I wanted to find the strain along [010] under uniaxial stress at which ZnCdW2O8 (P2) has a volume per atom of 11.74 Å³ (tolerance 0.01 Å³), so I ran SIESTA 5.4.2 with PBEsol at several settings. Of all the settings, only 0, +1, +2 and +3 % are open to me for runs.

Starting at 0 %, I got a value of 11.69 Å³. The value so far was too low. Since stretching a crystal usually gives it more volume, I knew which side to go to, and the next run at +1 % gave 11.74 Å³. Close enough to the target, so I stopped here.